### Strain along [0001] under uniaxial stress as a control on the minimum direct gap of Si3N4 (P6_3/m)

The aim is to find the strain along [0001] under uniaxial stress at which Si3N4 (P6_3/m) attains a minimum direct gap of 4.27 eV, to within 0.03 eV. Calculations with SG4 in VASP provide the answer. Only the settings -2, -1, 0, +1 and +2 % enter the calculations, so the answer must come from among them.

The search starts at 0 %, where the result is 4.40 eV. The value lies above the target. One run alone does not reveal the direction, so we try -2 % next and obtain 4.68 eV. A straight line through the last two runs reaches the target at about +0.9 %. The nearest available setting is +1 %, and it gives 4.26 eV. This meets the target of 4.27 eV within the tolerance, so no further runs are needed.

The next table sets out each of these runs in the order in which they were performed.

```
strain (%),minimum direct gap (eV)
0,4.40
-2,4.68
1,4.26
```